The volume per atom of Na6MnCl8 (Fm-3m) depends on the share of Na replaced by Li. The setting at which it reaches 19.07 Å³, within 0.30 Å³, is located here by calculations with MACE-MPA-0 in MACE 0.3.16. The available settings are restricted to 0, 33.3, 66.7, 83.3 and 100 %, and no intermediate values can be computed.

A first calculation at 0 % yields 24.40 Å³. The search began at a setting at the edge of the range, where the value proved too high. This leaves settings on a single side, of which 66.7 % comes next. Its result is 20.70 Å³. On a linear estimate from the preceding two runs, the target should be met near 96 %. The next run is at 100 %, the nearest setting available, and gives 18.89 Å³. This value lies within the tolerance, so no further runs are needed.